The minimum direct gap of AlGa3O6 (R3) as a function of biaxial strain in the (0001) plane

Using PBE in CP2K 2026.2, we looked for the biaxial strain in the (0001) plane at which the minimum direct gap of AlGa3O6 (R3) comes to 3.307 eV, allowing a deviation of 0.050 eV. The available runs are restricted to -3, -1.5, 0, +1.5 and +3 %, and intermediate settings were not computed.

The first run, at +3 %, gives 2.483 eV. With the first run at an extreme setting giving too low a value, there was only one way to go, and 0 % was run next, giving 3.106 eV. A linear estimate from the last two runs points to about -1.0 %. We used -1.5 %, as near to this as possible, and found 3.286 eV. With 3.286 eV at -1.5 %, the target of 3.307 eV is met, and the search ends after three runs.

The table below lists all runs described above, in the order in which they were made.

| strain (%) | minimum direct gap (eV) |
|---|---|
| 3 | 2.483 |
| 0 | 3.106 |
| -1.5 | 3.286 |